I want to find the pressure at which Nb (bcc) has a lattice parameter a of 3.2099 Å, within 0.0050 Å. For this I use LDA in VASP. Runs are possible at 0, 5, 10, 15 and 20 GPa, and at no other settings.

At 0 GPa I obtain 3.2627 Å. So far the result is too high, and I know that pressure usually shortens the lattice parameters. That points me to 10 GPa. It gives 3.2123 Å. That is within the tolerance, so I stop here.